### Finding the biaxial strain in the (0001) plane at which LuYO3 (P3m1) reaches a target strain normal to the plane

Question: at which biaxial strain in the (0001) plane does the strain normal to the plane of LuYO3 (P3m1) reach 1.57 %, within 0.30 %? Calculations with PBE in VASP answer it. Runs are possible only at -3, -1.5, +1.5 and +3 %.

We start at +3 % and get −3.25 %. The current result is too low. It is known that a crystal that is stretched in a plane usually gets thinner across it. This points to −1.5 %, which gives 1.64 %. This meets the target of 1.57 % within the tolerance, and the search stops.